The question is which of 14 crystals of space group F-43m has a band gap of 1.06 eV, to within 0.10 eV. The band gap is calculated for one candidate at a time with HSE06 in VASP 6.6.1. These runs used structures relaxed previously with r2SCAN. Known values of mean atomic mass for all candidates:

```
candidate,mean atomic mass (u)
SrCaZrHfO6,49.34
KBaZrNbO6,45.66
Zn4SiSnO8,38.31
CaCr4CoO8,31.07
BaSrZrTiO6,46.00
SrCaZrTiO6,36.28
CsRbAgSbCl6,66.07
MgCr4CoO8,29.94
V4GaTe8,99.56
SiGe6O8,39.46
SrNiWPbO6,63.33
AlGa6InSb8,95.89
TiMnAlPt,81.22
In2AsP,83.88
```

Among crystals of space group F-43m, a higher mean atomic mass has mostly gone with a smaller band gap in earlier results. The search uses this as a guide.

Starting with KBaZrNbO6: 3.68 eV.

Since that is too high, In2AsP is run next for its higher mean atomic mass (83.88 u). It gives 0.85 eV.

The last two results, joined by a straight line, point to a mean atomic mass of about 81.04 u. Running TiMnAlPt (81.22 u), the nearest remaining, gives 1.11 eV.

This is within tolerance, so the answer is TiMnAlPt, with 1.11 eV against a target of 1.06 eV. In all, three runs were needed.